Looking for the biaxial strain in the (111) plane that gives Cu2AgSn (Heusler) the wanted mean nearest-neighbour distance

We want the mean nearest-neighbour distance of Cu2AgSn (Heusler) at 2.664 Å, within 0.004 Å, and need the biaxial strain in the (111) plane that gets us there. Method: PET-MAD-S 1.6, program: UPET. The available settings are limited to 0, +1.5, +3 and +4.5 %, and the answer must be sought among these.

The first run, at +3 %, gives 2.677 Å.
Above target. A second run at +4.5 % should show the direction. It gives 2.657 Å.
So the available settings skip over the target: +3 % and +4.5 % are adjacent, their results straddle 2.664 Å, and both are outside the tolerance. Closest is +4.5 % at 2.657 Å. Linear interpolation between them suggests about +4.0 %.